### Searching crystals of two elements for a target band gap

The aim is to find, among 13 crystals of two elements, one with a band gap of 4.1 eV, within a tolerance of 0.2 eV. The calculations use DD-r2SCANH in VASP and are done one candidate at a time. The structures used here are not relaxed with the same method. They were relaxed earlier with r2SCAN+D3(BJ). For all candidates the mean atomic mass is already known. It is listed here.

| candidate | structure | mean atomic mass (u) |
|---|---|---|
| H4C5 | P2_1/c | 7 |
| SiO2 | CdI2 type | 20 |
| MoS2 | P6_3/mmc | 53 |
| NiO2 | CdI2 type | 30 |
| HfS2 | CdI2 type | 81 |
| RuO4 | C2/c | 33 |
| WS2 | P6_3/mmc | 83 |
| C5Cl4 | P2_1/c | 22 |
| MoSe2 | P6_3/mmc | 85 |
| C5Br4 | P2_1/c | 42 |
| SnO2 | CdI2 type | 50 |
| C5F4 | P2_1/c | 15 |
| HfO2 | CdI2 type | 70 |

Among crystals of two elements, a higher mean atomic mass has mostly gone with a smaller band gap in earlier results. We use this to pick the next candidate. For the first candidate, MoS2, the band gap comes out as 1.4 eV. Too low. Moving to a lower mean atomic mass, the search takes NiO2, at 30 u, which returns 1.9 eV. The value lies below the target. The next candidate, H4C5, has a lower mean atomic mass of 7 u and yields 5.2 eV. A straight line through the two latest results meets the target at a mean atomic mass of about 15 u, so the next candidate is C5F4, at 15 u. It yields 5.9 eV. Contrary to the rule of thumb, C5F4 takes us further from the target. The mean atomic mass clearly does not decide everything, and we carry on. Since the result exceeds the target, the next choice is C5Cl4, whose mean atomic mass of 22 u is higher. It yields 4.2 eV. This crystal meets the target of 4.1 eV, and the search stops after five runs.